## Matching a set surface energy among films that contain indium

Target: a surface energy of 0.893 J/m², within 0.040 J/m², among 10 films that contain indium. Candidates are run one by one with PBEsol in GPAW 26.7.0.

Earlier calculations give the following mean nearest-neighbour distance for the candidates.

| candidate | crystal structure | film | mean nearest-neighbour distance (Å) |
|---|---|---|---|
| In3AsN2(100) | Imm2 | 5.6 Å | 2.19 |
| In2O3(0001) | R-3c | 7.3 Å | 2.06 |
| GaInBi2(001) | P-4m2 | 4.8 Å | 3.00 |
| AlIn2As3(010) | Imm2 | 12.6 Å | 2.52 |
| Sc3In(111) | Cu3Au type | 10.3 Å | 3.12 |
| AlGaInAs3(11-20) | P3m1 | 6.2 Å | 2.48 |
| InTlSe2(101) | I4/mcm | 10.4 Å | 2.69 |
| AlIn2AsP2(11-20) | P3m1 | 8.2 Å | 2.46 |
| In2SbP(11-20) | P3m1 | 8.7 Å | 2.59 |
| Al5InN6(010) | C2/m | 13.3 Å | 1.98 |

Guide for films that contain indium, from earlier results: a larger mean nearest-neighbour distance mostly comes with a lower surface energy.

Calculated first, Al5InN6(010) has a surface energy of 3.380 J/m². Too high, so next is GaInBi2(001), with its larger mean nearest-neighbour distance (3.00 Å). It comes out at 0.318 J/m². The last two results, on a straight line, call for a mean nearest-neighbour distance near 2.81 Å. InTlSe2(101) comes closest with 2.69 Å and gives 0.466 J/m². Too low, so next is AlGaInAs3(11-20), with its smaller mean nearest-neighbour distance (2.48 Å). It comes out at 0.684 J/m². A straight line through the last two results puts the target at a mean nearest-neighbour distance of about 2.28 Å. Of those left, In3AsN2(100) comes nearest (2.19 Å) and gives 0.912 J/m². With this result the search is complete: this crystal meets 0.893 J/m².